There are 12 crystals of space group Immm to choose from. We want one whose formation energy is -2.0827 eV/atom, within 0.1000 eV/atom, and we calculate one candidate at a time with PBEsol in GPAW 26.7.0.

The mean atomic mass is already known for every candidate. It is listed below.

```
candidate	mean atomic mass (u)
Ca2ZnF6	28.8
PtGe2Se3	96.2
BaY2CuO5	51.0
ZrTiGe2O8	34.4
V2MoSnO8	37.0
Zn2BeSe3	62.8
K2ZnO2	35.1
Cd2SnTeSe2	104.8
Ti2NbN3	38.4
VW2Si6	65.2
Ag5I2Cl3	90.0
AlGaIn2Te3Se	98.5
```

In earlier results for crystals of space group Immm, crystals with a higher mean atomic mass mostly show a higher formation energy. The choice of candidate follows this trend.

1. We begin with Zn2BeSe3. Its formation energy comes out as -0.3627 eV/atom.
2. Too high. To bring the value down, we move to a lower mean atomic mass. The next candidate is Ca2ZnF6 with 28.8 u, and it gives -3.3211 eV/atom.
3. The last two results define a straight line. It reaches the target at a mean atomic mass of roughly 43.0 u, so we take Ti2NbN3, with 38.4 u. The result is -1.6823 eV/atom.
4. Following the straight line through the last two results leads to a mean atomic mass near 36.1 u. The best match left is V2MoSnO8, at 37.0 u. Its value is -2.0490 eV/atom.

That is close enough to -2.0827 eV/atom, and the search ends with this crystal.